# Selection of a crystal with a target formation energy from crystals of space group P31m that contain nitrogen

The target is a formation energy of −0.27 eV/atom, within 0.05 eV/atom, among 11 crystals of space group P31m that contain nitrogen. The formation energy is obtained for one candidate at a time from r2SCAN calculations in VASP 6.6.1. The volume per atom of each candidate is known from earlier calculations and is listed below.

| candidate | volume per atom (Å³) |
|---|---|
| Al5InN6 | 11.136 |
| In6As5N | 25.834 |
| Ta2WMo3C3N3 | 10.356 |
| TiTaN | 12.747 |
| Ga3B2SbAs3N3 | 14.914 |
| Al6As3P2N | 19.412 |
| Ga3In2SbAs3N3 | 19.326 |
| Al2Ga3InSb3N3 | 19.944 |
| Sc3Al3Ga5BN12 | 11.374 |
| Al2GaB3N6 | 8.350 |
| AlIn5N6 | 14.612 |

In earlier results for crystals of space group P31m that contain nitrogen, the volume per atom and the formation energy mostly rise together: a larger volume per atom goes with a higher formation energy. This is used to select candidates.

1. A first calculation for Al5InN6 yields −1.41 eV/atom.
2. With the value too low, In6As5N is chosen next for its larger volume per atom of 25.834 Å³. Its result is −0.29 eV/atom.

This crystal is the one looked for, and no further candidates need to be examined.